To determine which of 15 crystals that contain germanium has a formation energy of -0.4909 eV/atom (tolerance 0.1000 eV/atom), successive MACE-MPA-0 calculations were performed in MACE, one candidate at a time. The mean nearest-neighbour distance of each candidate, as obtained in earlier calculations, appears in the table below.

| candidate | structure | mean nearest-neighbour distance (Å) |
|---|---|---|
| LiNi3Cu3Ge | Amm2 | 2.515 |
| SiGeSn2 | Pm | 2.547 |
| CuAgGeSe3 | Cm | 2.443 |
| Si2GeSnS8 | Pmmm | 2.345 |
| Si9Ge5 | Imm2 | 2.394 |
| Hf2GeO6 | C2 | 1.845 |
| HfSiGeSnO8 | Cmmm | 1.878 |
| Mn6GePbC2 | P4/mmm | 2.131 |
| Ti3GeO8 | Cmmm | 1.939 |
| Pd2Ge | P6_3/mmc | 2.614 |
| Mg4Si2GeSnN8 | P1 | 1.883 |
| PbGeO3 | R32 | 2.055 |
| TiGe | Pnma | 2.568 |
| Zr2Hf2GeO10 | R-3m | 2.141 |
| GeSb | rock salt | 2.907 |

The selection relied on a trend seen in earlier results for crystals that contain germanium, in which a larger mean nearest-neighbour distance usually accompanies a higher formation energy. GeSb was calculated first, with a formation energy of 0.1346 eV/atom. The result lies above the target. The next candidate, Pd2Ge, has a smaller mean nearest-neighbour distance (2.614 Å) and gave -0.4236 eV/atom. As the value lies within the tolerance, this is the crystal sought, found after two runs.